## Finding the biaxial strain in the (110) plane that gives HfSi2SnO8 (I-4m2) the wanted volume per atom

Here the target is a volume per atom of 10.62 Å³ for HfSi2SnO8 (I-4m2), within 0.02 Å³, and the quantity we vary is the biaxial strain in the (110) plane. Calculations are done with PBEsol in ABINIT. Keep in mind that calculations are available only at -2, -1, 0, +1 and +2 %, so the answer has to be one of these settings.

The calculation at 0 % comes out at 10.71 Å³. So far the result is too high. Recall that stretching a crystal usually gives it more volume. Following that, we try −2 % next and obtain 10.53 Å³. Drawing a straight line through the last two results, we expect the target at about −1.0 %. The nearest setting we can use is −1 %, and it gives 10.62 Å³. That is close enough to the target of 10.62 Å³, and the search ends after three runs.